For Si2Ge3 (R3m), I searched for the biaxial strain in the (0001) plane that gives a density of 4.08 g/cm³ within 0.01 g/cm³, using PBE in VASP. Only -2.4, -1.6, -0.8 and 0 % can be run, and nothing in between.

At -2.4 % the result is 4.24 g/cm³.
Current result: too high. Stretching a crystal usually lowers its density, so the correction points one way, and -1.6 % is the next run. It gives 4.19 g/cm³.
Fitting a line through the last two results puts the target near +0.16 %. I ran the nearest setting, 0 %: 4.08 g/cm³.
The target was 4.08 g/cm³, and this result is within the tolerance, which ends the search.